The biaxial strain in the (100) plane at which the effective hole mass of Ta2MoO8 (Cmm2) reaches 2.446 mₑ, within 0.020 mₑ, is sought here by calculations with r2SCAN in VASP. The settings considered here are restricted to 0, +0.8, +1.6 and +2.4 %.

Starting at +2.4 %, the calculation gives 2.684 mₑ. Since the result at the outermost setting already exceeded the target, only settings on one side were left. The calculation was then repeated with +1.6 %, which gave 2.494 mₑ. Although the value moved toward the target, it did not reach it, and the search is continued at +0.8 %, which gives 2.434 mₑ. This lies within the tolerance, and the search was concluded after three runs. By interpolation between the runs, the target of exactly 2.446 mₑ is placed at about +0.960 %.